Which biaxial strain in the (001) plane puts the band gap of BaCaTi2O6 (P4mm) at 1.615 eV, within 0.007 eV? Calculations with PBE in GPAW settle it. Runs are only available at -3, -1.5, 0, +1.5 and +3 %.

The first run, at 0 %, gives 1.638 eV. That is too high, and one run doesn't tell which way to go, so I tried -1.5 %: 1.619 eV. This is within the tolerance, and the search is done.